## Matching a chosen formation energy within crystals of space group Pmc2_1

We are looking for a crystal with a formation energy of −1.596 eV/atom, give or take 0.020 eV/atom, among 11 crystals of space group Pmc2_1. Each candidate is calculated in turn with PBE+D3(BJ), using GPAW 26.7.0.

The mean atomic mass is available for all the candidates, as follows.

| candidate | mean atomic mass (u) |
|---|---|
| LiHO | 8.0 |
| Mo2SeS3 | 61.2 |
| W2TeSe3 | 122.0 |
| BiSbTe3 | 142.7 |
| W2SeS3 | 90.5 |
| WMoTeSe3 | 107.4 |
| Sb4Se3S3 | 82.0 |
| Sb2SeSI2 | 101.4 |
| BiSbSe2I2 | 123.7 |
| W2TeS3 | 98.6 |
| Sn2TeS3 | 76.9 |

Previous results suggest that, for crystals of space group Pmc2_1, the formation energy is mostly higher where the mean atomic mass is higher. Candidates are picked with this in mind.

First up is Sb2SeSI2, which gives −0.516 eV/atom. Too high. Moving to a lower mean atomic mass, we try LiHO (8.0 u), which gives −1.598 eV/atom. This is the crystal we were looking for, so the search stops here.